### Searching crystals that contain zirconium for a given volume per atom

One candidate at a time, SevenNet-l3i5 calculations in SevenNet 0.13.0 give the volume per atom of 13 crystals that contain zirconium until one reaches 14.6 Å³, within 0.2 Å³.

Each candidate comes with a known mean atomic mass, as follows:

```
candidate           structure  mean atomic mass (u)
Ce2ZrO6                 P-3m1                    52
Zr2TiPb3O9               Amm2                    66
Ba3ZrNbSnO9              Amm2                    57
Zr2InCo2               P4/mbm                    83
Zr3Al3PdIr2             P-62m                    94
Zr3HfO8                  C2/c                    48
Zr3AlC2              P6_3/mmc                    54
PbZrO3       cubic perovskite                    69
Zr3GeO8                  Amm2                    40
Zr3Hf2TaN6               P3m1                    75
ZrTi2MoO8                C222                    34
LiZrSiAs               P4/nmm                    50
Sr2ZrPbO6              P4/mmm                    57
```

Among crystals that contain zirconium, those with a higher mean atomic mass mostly have a larger volume per atom, according to earlier results. The choice follows that.

A first run on Zr3GeO8 returns a volume per atom of 11.6 Å³. The last result is below the target, so the search moves to a higher mean atomic mass. Zr2TiPb3O9, with 66 u, gives 14.5 Å³. The search ends here, after two runs. This crystal is the one sought.